# Selecting from crystals that contain magnesium by band gap

Among 13 crystals that contain magnesium, which one has a band gap of 4.4 eV (within 0.2 eV)? We compute candidates singly with PBE in FLEUR MaX-R8.1. A relaxation with LDA provides the crystal structures used here.

The table below lists the known mean atomic mass of each candidate.

```
candidate   structure  mean atomic mass (u)
MgZnO2         P4/mmm                  30.4
MgZnCu           Imma                  51.1
Mg4ZnO5          Immm                  24.3
Mg2AgAu       Heusler                  88.4
MgO         rock salt                  20.2
Mg2SiGeO6          R3                  24.5
MgO          P6_3/mmc                  20.2
MgPbSe2          P3m1                  97.4
Mg2Cu3Au         R-3m                  72.7
MgGeO3            R-3                  29.0
MgZnO2           Cmmm                  30.4
Mg2PbAsBr3     P4/mmm                  81.5
MgO          P4_2/mnm                  20.2
```

To choose candidates, we use a trend from earlier results: among crystals that contain magnesium, a higher mean atomic mass mostly comes with a smaller band gap.

The first candidate is Mg2SiGeO6, and its band gap comes out as 5.0 eV. The value lies above the target, so the next candidate has a higher mean atomic mass: MgZnO2 (P4/mmm) at 30.4 u, giving 1.8 eV. The value lies below the target, so the next candidate has a lower mean atomic mass: MgGeO3 at 29.0 u, giving 4.3 eV. With this the target 4.4 eV is reached, and this crystal is our answer. The search uses three runs.